The question addressed is which biaxial strain in the (0001) plane gives MgZnO2 (R-3m) a mean nearest-neighbour distance of 2.0946 Å to within 0.0020 Å. The answer comes from a series of PBEsol calculations in VASP. No runs can be made between the listed settings, which are -4.5, -3, -1.5 and 0 %.

Starting at 0 %, the workflow obtains 2.1112 Å.

The latest result is too high. The next setting is taken from the side indicated by the fact that stretching a crystal usually moves its atoms apart, so the search proceeds to -1.5 %, where the value is 2.0955 Å. Since the result falls inside the tolerance, the search is complete after two runs.